# Finding the strain along [001] under uniaxial stress that gives Pt3Se4S2 (Cm) its wanted volume per atom

Which strain along [001] under uniaxial stress gives Pt3Se4S2 (Cm) a volume per atom of 18.490 Å³, within 0.020 Å³, is the question here, and calculations with LDA in VASP 6.6.1 settle it. Runs are available at -1, 0, +1 and +2 % and at no other settings.

The search starts at 0 %, where the result is 18.454 Å³. The value so far is too low. Since stretching a crystal usually gives it more volume, the search moves to +2 %, which gives 18.649 Å³. The results at 0 % and +2 % fall on either side of the target. A run at +1 %, in between, gives 18.547 Å³. The search ends without a match. Settings 0 % and +1 % bracket the target of 18.490 Å³, yet both miss it by more than the tolerance. The nearer result belongs to 0 %, at 18.454 Å³, and a straight line through the two results crosses the target at about +0.4 %.